### Search over biaxial strain in the (010) plane for a prescribed volume per atom of Li2Pd7Pt7 (Cm)

Using UPET with PET-OMat-S, we determined which biaxial strain in the (010) plane brings the volume per atom of Li2Pd7Pt7 (Cm) to 14.894 Å³, allowing a deviation of 0.030 Å³. Runs are available at -1.6, -0.8, 0, +0.8 and +1.6 % and at no other settings.

The initial setting of +0.8 % results in 15.149 Å³.

Given that stretching a crystal usually gives it more volume, and that the value found so far is too high, the search continues at 0 %. The result there is 15.004 Å³.

A linear estimate based on the last two points places the target near −0.61 %. We therefore ran at −0.8 %, the closest setting available, and obtained 14.879 Å³.

The target of 14.894 Å³ is met at −0.8 %, where the value is 14.879 Å³. This required three runs in total.